Which of these 11 crystals of space group P4/mmm has a longitudinal speed of sound of 4.70 km/s, within 0.10 km/s? To answer that, the candidates were calculated one at a time with PET-OMat-S in UPET 0.3.1. The table below gives the mean atomic mass of each candidate, which was known in advance.

```
candidate	mean atomic mass (u)
Al5Fe3	38
Co5Ni2Pt3	100
Mn6PtOsN2	74
Sc3GaN4	33
La2ZnPd	112
Mn2Fe5Co3	57
Fe6RuGe	64
Al3Co2Ir	65
TaNbP8	52
V2SiN	36
Ca2TiCoO6	28
```

A helpful pattern from earlier work on crystals of space group P4/mmm is that those with a higher mean atomic mass mostly have a lower longitudinal speed of sound. We can use that to decide which candidate to try.

The search begins with Co5Ni2Pt3. Its longitudinal speed of sound is 4.40 km/s.

The result is below the target. I therefore moved to a crystal with a lower mean atomic mass, namely Mn6PtOsN2 (74 u), which gives 4.68 km/s.

This crystal is the answer, since its result is within the tolerance of the target.